**Si3SnO8 (P2/m): setting the mean nearest-neighbour distance by strain along [001] under uniaxial stress**

For Si3SnO8 (P2/m), the question is which strain along [001] under uniaxial stress gives a mean nearest-neighbour distance of 1.809 Å, to within 0.001 Å. It is answered with rigid-ion Morse calculations in LAMMPS. Runs can be performed only at -1.5, -0.75, 0, +0.75 and +1.5 %.

At +0.75 %, the first result is 1.801 Å. Because stretching a crystal usually moves its atoms apart, a value that is too low points towards +1.5 %. That setting yields 1.809 Å. That is close enough to 1.809 Å, and the search finishes here.